Runs at different values of the biaxial strain in the (100) plane were performed with rev-vdW-DF2 in CP2K 2026.2 in order to bring the maximum zone-centre phonon frequency without LO shift of HfSeS (P2/m) to 304.62 cm⁻¹, within 1.00 cm⁻¹. Runs are possible at -3, -1.5, 0, +1.5 and +3 % only, and no other settings were considered.

The first calculation, at −3 %, gives 320.74 cm⁻¹. Since the value at the extreme setting used first was too high, the search was continued on the only remaining side, with 0 %. A value of 307.96 cm⁻¹ was obtained. The change moved the result towards the target without reaching it, so the setting is advanced further to +1.5 %. This gives 302.14 cm⁻¹. No setting was found within the tolerance. The target, 304.62 cm⁻¹, falls between the values for the neighbouring settings 0 % and +1.5 %, of which +1.5 % comes closest with 302.14 cm⁻¹. A straight line between them gives the target at approximately +0.9 %.